# The band gap of InP (wurtzite) and the strain along [0001] under uniaxial stress needed to hit the target

My goal was a band gap of 1.106 eV for InP (wurtzite), within 0.010 eV, by adjusting the strain along [0001] under uniaxial stress. I did the calculations in VASP at the r2SCAN level. Of all the settings, only -1, 0, +1 and +2 % are open to me for runs.

Starting at +1 %, I got a value of 1.026 eV. That is too low, and from one run I couldn't tell which way to go, so I tried −1 % next. It gave 1.183 eV. From a linear estimate based on the last two results, the target should lie near 0.0 %. I ran the closest available setting, 0 %, and got 1.108 eV. With 1.108 eV at 0 %, the target of 1.106 eV is met. Altogether that was three runs.